A target maximum zone-centre phonon frequency without LO shift among crystals of three elements

Among 8 crystals of three elements, the task is to identify a crystal whose maximum zone-centre phonon frequency without LO shift equals 1334.28 cm⁻¹ within 30.00 cm⁻¹. Each candidate in turn is calculated with r2SCAN+D3(BJ) in the unnamed code. For each candidate, the mean nearest-neighbour distance is already known from earlier calculations. These values are listed below.

```
candidate         mean nearest-neighbour distance (Å)
Ti3Te5Se (R3)                                  2.6604
WMo3Se8 (P-6m2)                                2.5256
ZnSiN2 (P3m1)                                  1.7703
Nb3SeS5 (R3)                                   2.4802
AgNO2 (Imm2)                                   1.5026
SiSeS (P2/m)                                   2.3569
YTlO3 (R32)                                    2.2187
MgAl2O4 (spinel)                               1.9153
```

Earlier results suggest a useful rule for crystals of three elements: where the mean nearest-neighbour distance is larger, the maximum zone-centre phonon frequency without LO shift is mostly lower. The search followed this rule in choosing candidates.

The first candidate is Ti3Te5Se, and its maximum zone-centre phonon frequency without LO shift comes out as 277.58 cm⁻¹. As this is below the target, the next candidate is AgNO2, whose mean nearest-neighbour distance of 1.5026 Å is smaller. Its calculation yields 1321.68 cm⁻¹. With this result the search is complete: this crystal is the one that was looked for, and it took two runs to find it.